Target density for Mo2TeSe3 (Imm2) through adjustment of the biaxial strain in the (010) plane

Using rev-vdW-DF2 in VASP, we look for the biaxial strain in the (010) plane at which the density of Mo2TeSe3 (Imm2) equals 7.334 g/cm³ to within 0.030 g/cm³. The choice is limited to -3, -1.5, 0, +1.5 and +3 %. Runs at other settings are not possible.

Our starting point is 0 %, which gives 7.081 g/cm³. The result so far is too low, and stretching a crystal usually lowers its density. On that basis the search continues with -1.5 %, which returns 7.240 g/cm³. Drawing a straight line through the last two results, we expect the target at about -2.4 %. The nearest setting we can use is -3 %, and it gives 7.407 g/cm³. Between the neighbouring settings -3 % and -1.5 % the result crosses the target of 7.334 g/cm³, but neither run is within the tolerance. We therefore report the closer one, -3 %, with 7.407 g/cm³. A straight line through the two results suggests the target lies at about -2.3 %.